In this part we want to find which of 11 crystals that contain platinum has a Fermi velocity of 2.840 ×10⁵ m/s, within 0.200 ×10⁵ m/s. The Fermi velocity is calculated for one candidate at a time with PBEsol in GPAW. Earlier calculations give us the volume per atom of each candidate, listed in the following table.

```
candidate     structure  volume per atom (Å³)
Mn2NiPt          P4/mmm                  13.1
Ti2AlPt          P4/mmm                  15.6
SrZnGaPt            R3m                  22.2
AlCuAgPt          F-43m                  14.5
Ga2FePt          P4/mmm                  13.1
NbPtSi2            Pmmm                  14.4
Ga2PtRh          P4/mmm                  14.2
MgPtSb     half-Heusler                  20.6
PtGe              P-6m2                  18.2
FeNi2Pt            Pmmm                  12.0
NiPtRu2           P-6m2                  13.2
```

Our choice was guided by earlier results for crystals that contain platinum, where those with a larger volume per atom mostly also have a higher Fermi velocity.

First we calculated PtGe: 5.094 ×10⁵ m/s.

This is too high, so next we tried a crystal with a smaller volume per atom: Ti2AlPt, whose volume per atom is 15.6 Å³. It gives 3.082 ×10⁵ m/s.

The linear estimate from the last two results is a volume per atom of about 15.3 Å³. We chose AlCuAgPt, the nearest of those left at 14.5 Å³, and got 10.823 ×10⁵ m/s.

This goes against the rule of thumb: AlCuAgPt takes us further from the target. Clearly the volume per atom does not decide everything, so we continued. Since the result is too high, we choose a crystal with a smaller volume per atom. This is FeNi2Pt, at 12.0 Å³. Its result is 2.710 ×10⁵ m/s.

So this is the crystal we were looking for.